I wanted to find the share of La replaced by Y at which La2O3 (P-3m1) had a volume per atom of 13.63 Å³, to within 0.10 Å³, and ran PBEsol calculations in the unnamed code to find it. The calculations could only be run at 0, 25, 50, 75 and 100 %.

My first run was at 100 %. It gave 13.25 Å³. The result from the first run, made at an end setting, was too low. Because no setting existed past that end, the search could only continue in one direction, and 50 % gave 14.70 Å³. Between 50 % and 100 % the result crossed the target, so I picked 75 % in that range. The result was 13.95 Å³. The search ended without a match. 13.63 Å³ lay between the results for the neighbouring settings 75 % and 100 %, yet both missed it by more than the tolerance. I reported 75 %, which gave 13.95 Å³, as the closest. Linear interpolation between the two put the target at roughly 86 %.